The aim is to find the biaxial strain in the (001) plane at which HfTi3O8 (Immm) has a volume per atom of 11.61 Å³, to within 0.03 Å³. Calculations use PET-MAD-S 1.6 in UPET. Calculations can be done at 0, +1.2, +2.4 and +3.6 % only.

At 0 %, the first run gives 10.94 Å³. So far the value is too low. We know that stretching a crystal usually gives it more volume. The search therefore moves to +2.4 % and obtains 11.38 Å³.

A linear estimate from the last two runs puts the target near +3.7 %. We run at +3.6 %, the closest setting, and get 11.61 Å³. This meets the target. At +3.6 % the value is 11.61 Å³. The search took three runs.